r2SCAN calculations in VASP 6.6.1, done one candidate at a time, are used to find which of 11 films with (010) faces that contain nitrogen has a minimum direct gap within 0.06 eV of 1.62 eV.

For each candidate, the mean nearest-neighbour distance is available from earlier calculations:

```
candidate,crystal structure,film,mean nearest-neighbour distance (Å)
YSc5N6(010),Cmmm,6.8 Å,2.25
In3AsPN(010),Cm,8.1 Å,2.28
LuScAlN3(010),Imm2,4.5 Å,2.10
Sc4InN5(010),Immm,6.8 Å,2.22
Al3InN4(010),Cm,6.4 Å,1.86
AlB3P2N2(010),Cm,7.6 Å,1.67
Sc2AlIn3N6(010),C2/m,14.4 Å,2.15
KSeCN(010),Pbcm,10.0 Å,1.75
Sc3AlN4(010),C2/m,7.7 Å,2.04
Sc4AlN5(010),Immm,6.7 Å,2.16
InAlN2(010),Pna2_1,6.6 Å,1.89
```

The choice is guided by earlier results for films with (010) faces that contain nitrogen, in which a larger mean nearest-neighbour distance mostly goes with a smaller minimum direct gap.

We start with Sc4InN5(010), which gives 1.23 eV. This is too low, so we move to a crystal with a smaller mean nearest-neighbour distance: Sc2AlIn3N6(010), with 2.15 Å. It gives 0.63 eV. This goes against the rule: Sc2AlIn3N6(010) is further from the target, not closer. The mean nearest-neighbour distance evidently does not decide everything, and the search goes on. Because the last result is too low, the next choice is InAlN2(010), a crystal with a smaller mean nearest-neighbour distance (1.89 Å). It gives 1.63 eV. That is within the tolerance, so the search ends with this crystal.